Among 8 crystals that contain titanium, we want the one that reaches a formation energy of -0.6649 eV/atom, within 0.0400 eV/atom. We compute the formation energy with SCAN in GPAW, one crystal after another.

From earlier calculations we already have the volume per atom of each candidate, and we put them in a table.

\begin{tabular}{lr}
\hline
candidate & volume per atom (Å³) \\
\hline
TiMoN2 (P-6m2) & 9.803 \\
TiNiSi (half-Heusler) & 14.087 \\
TiNiSn (half-Heusler) & 16.893 \\
TiAl4Cu (I4/mmm) & 18.365 \\
TiNiGe (half-Heusler) & 14.578 \\
TiRu (CsCl type) & 14.334 \\
TiN (rock salt) & 9.491 \\
TiTaW2 (Pmmm) & 16.065 \\
\hline
\end{tabular}

For crystals that contain titanium, earlier results tell us something useful: when the volume per atom is larger, the formation energy is mostly higher too. So we let the volume per atom steer the search.

The first candidate is TiMoN2, which gives -1.1446 eV/atom. The result is below the target, so we go for a larger volume per atom. With TiNiSi, at 14.087 Å³, we get -0.8476 eV/atom. A straight line through the last two results aims at a volume per atom near 16.722 Å³. So we run TiNiSn, whose volume per atom of 16.893 Å³ is the closest left, and get -0.6762 eV/atom. So this is the crystal we are looking for, and we stop after three runs.